Target: a formation energy of −0.8337 eV/atom, within 0.0600 eV/atom, among 11 crystals of four elements. Candidates are calculated sequentially with PBE in CP2K.

For reference, the table below lists the mean nearest-neighbour distance of every candidate, taken from earlier calculations.

```
candidate,structure,mean nearest-neighbour distance (Å)
Ca2CuAsO4,P4/mmm,2.1437
Cs2AlCuBr6,P4/mmm,2.8168
ZrTaCN,R3m,2.2301
In3Ag3SnSb,Pm,2.8911
Ti3VSi4Ge4,Imm2,2.6608
Si2GeSnO8,Pm,1.8534
K2InAuI6,P4/mmm,3.1703
NaCrP2S7,C2,2.1740
Zr2NbCN2,P3m1,2.2588
Bi2Sb2Te5Se,Pm,3.0414
Al3NiRhIr,P4mm,2.5608
```

The search draws on a trend seen in earlier results for crystals of four elements, where a larger mean nearest-neighbour distance mostly comes with a higher formation energy.

1. First, ZrTaCN is calculated, giving −1.1991 eV/atom.
2. As the value falls short of the target, a crystal with a larger mean nearest-neighbour distance is chosen next. This is Al3NiRhIr, at 2.5608 Å, and the result is −0.8617 eV/atom.

This is the crystal the search was looking for, so it ends here.